# CoRh (P3m1): finding the biaxial strain in the (0001) plane that gives the wanted density

The task: find the biaxial strain in the (0001) plane at which CoRh (P3m1) has a density of 10.263 g/cm³, within 0.030 g/cm³. We use MACE-MPA-0 in MACE for each run. The calculations can be done at -2.4, -1.2, 0, +1.2 and +2.4 %. No other settings are available.

The first run, at 0 %, gives 10.427 g/cm³. The last value was too high. Since stretching a crystal usually lowers its density, the right move is toward +2.4 %. The result there is 10.112 g/cm³. Draw a straight line through the last two results. It hits the target near +1.2 %. We run at +1.2 %, the closest setting we have, and get 10.265 g/cm³. The search ends here, after three runs, since this result meets the target within the tolerance.

Here are all the runs from above, in the order in which they were done.

| strain (%) | density (g/cm³) |
|---|---|
| 0 | 10.427 |
| 2.4 | 10.112 |
| 1.2 | 10.265 |